The lattice parameter a of BiClO (P4/nmm) is to be brought to 3.8867 Å, within 0.0030 Å, by a suitable choice of pressure. The calculations use PBE+D3(BJ) in Quantum ESPRESSO. Only the settings 0, 2, 4 and 6 GPa are available for runs.

A first run is made at 0 GPa. It gives 3.9058 Å. Here the value is too high, and pressure usually shortens the lattice parameters. This points to 4 GPa as the next setting, which yields 3.8694 Å. Following a straight line through the last two runs, the target lies near 2.1 GPa. The next run uses 2 GPa, the nearest setting, and gives 3.8883 Å. This meets the target of 3.8867 Å within the tolerance, and no further runs are needed.

For reference, all of these runs are collected in the following table in the order they were carried out.

| pressure (GPa) | a (Å) |
|---|---|
| 0 | 3.9058 |
| 4 | 3.8694 |
| 2 | 3.8883 |